Using HSE06 in VASP, we look for the biaxial strain in the (110) plane at which ZnCu2SiTe4 (I-42m) reaches a mean nearest-neighbour distance of 2.552 Å, allowing 0.003 Å either way. Runs can only be done at the following settings: -3, -1.5, 0, +1.5 and +3 %.

The first run, at 0 %, gives 2.566 Å. So far the result is too high. The physics helps here: stretching a crystal usually moves its atoms apart. Following that, we go to -3 %, which gives 2.538 Å. The last two runs, joined by a straight line, point to about -1.5 %. So we take -1.5 %, the closest available setting, which gives 2.552 Å. That lands within the tolerance, so we are done after three runs.